There are 13 crystals of space group F222 to choose from. We want one with a formation energy of -1.441 eV/atom, give or take 0.030 eV/atom. Each candidate is calculated in turn with PBE+U in VASP.

Earlier calculations supply one number per candidate: its volume per atom. The table gives these numbers.

```
candidate     volume per atom (Å³)
Li4Mn3In3O12                  11.4
Cs3Ni2O4                      19.6
Li4V3Zn3O12                   10.4
Li4Cr3Ni3O12                   9.5
Na4Mn3Cr3O12                  10.8
MgMn4CoO8                     11.3
Mn3Cr3Ag4O12                  12.1
V3Mn3Tl4O12                   14.0
Mn5CdO8                       12.2
Li4Sc3Mn3O12                  10.7
Na4Cr3Fe3O12                  11.0
Li4V3Mn3O12                   10.3
RbK2Co2O4                     16.6
```

The choice follows a trend seen in earlier results for crystals of space group F222. In these crystals, the formation energy mostly rises with the volume per atom. A larger volume per atom usually means a higher formation energy.

First up is Li4V3Zn3O12, with a formation energy of -2.139 eV/atom. That falls short. Next is RbK2Co2O4, whose volume per atom is larger at 16.6 Å³. The calculation yields -1.446 eV/atom. RbK2Co2O4 hits the mark at -1.446 eV/atom. It took two runs to get there.